Fermi velocity of crystals of space group Pmm2 that contain ruthenium: screening for a target value

Target: Fermi velocity of 2.7 ×10⁵ m/s, within 0.1 ×10⁵ m/s, among 10 crystals of space group Pmm2 that contain ruthenium. Method PBEsol, program GPAW, one candidate per run. For reference, the volume per atom of each candidate, known from previous calculations, is tabulated here.

```
candidate	volume per atom (Å³)
CoRhRu2	12.7
PtRuW2	14.8
NiRu3	12.7
CoNiRu2	12.0
RhRu3	13.4
CoRu3	12.6
CuRu3	13.0
IrRu3	13.5
CoCuRu2	12.3
Ag2AuRu	16.0
```

The selection was guided by earlier results for crystals of space group Pmm2 that contain ruthenium, according to which those with a larger volume per atom mostly have a higher Fermi velocity.

CuRu3 is calculated first: 3.0 ×10⁵ m/s. To bring the value down, CoRhRu2 is calculated (volume per atom 12.7 Å³, smaller): 3.4 ×10⁵ m/s. Contrary to expectation, CoRhRu2 lies further from the target. So the volume per atom alone does not decide the outcome, and the search goes on. Since the result is too high, CoNiRu2 follows, its volume per atom being smaller at 12.0 Å³. It gives 2.7 ×10⁵ m/s. The crystal sought is therefore this one. No further candidates were examined.